This section looks for the biaxial strain in the (001) plane that gives LaVO3 (Pnma) a mean nearest-neighbour distance of 2.095 Å, allowing a tolerance of 0.001 Å. The calculations were carried out with PBE in VASP. The calculations were limited to the settings -1, -0.5, 0, +0.5 and +1 %. Any answer therefore refers to one of these values rather than to a point in between.

I started at +0.5 %, which gives 2.093 Å.

It is known that stretching a crystal usually moves its atoms apart. As the result up to this point was too low, this pointed towards +1 %, which gave 2.095 Å. This is close enough to 2.095 Å to meet the tolerance, and so the search ended.